# Among films with (0001) faces, a crystal with the wanted work function

One candidate at a time, LDA calculations in VASP give the work function of 9 films with (0001) faces, with the aim of reaching 3.39 eV within 0.02 eV. For each candidate, the mean nearest-neighbour distance is already known from earlier calculations and is given below.

```
candidate        crystal structure                     film  mean nearest-neighbour distance (Å)
AlIn2Ni2(0001)                   –  10 Å, Al at the surface                               2.4871
Mg3Cd3Sn2(0001)                  –  10 Å, Cd at the surface                               3.0658
Al3Ni2(0001)                 P-3m1                    4.9 Å                               2.3864
Pb(0001)                       hcp                   14.6 Å                               3.3961
Mg3Zn3Sn2(0001)                  –  10 Å, Zn at the surface                               2.8197
La3Sc(0001)                      –   8 Å, La at the surface                               3.3556
LiHg3(0001)               P6_3/mmc                    4.7 Å                               3.0221
FeNi(0001)                       –   8 Å, Fe at the surface                               2.4116
In3Ni2(0001)                 P-3m1                   10.5 Å                               2.5915
```

Since earlier results for films with (0001) faces show that those with a larger mean nearest-neighbour distance mostly have a smaller work function, the mean nearest-neighbour distance of each candidate offered a guide to where its work function would lie.

In3Ni2(0001) is calculated first. Its work function is 4.37 eV. The result lies above the target. The next candidate therefore has a larger mean nearest-neighbour distance: La3Sc(0001), at 3.3556 Å, which gives 3.40 eV. This crystal is the one that was looked for, and the search ends after two runs.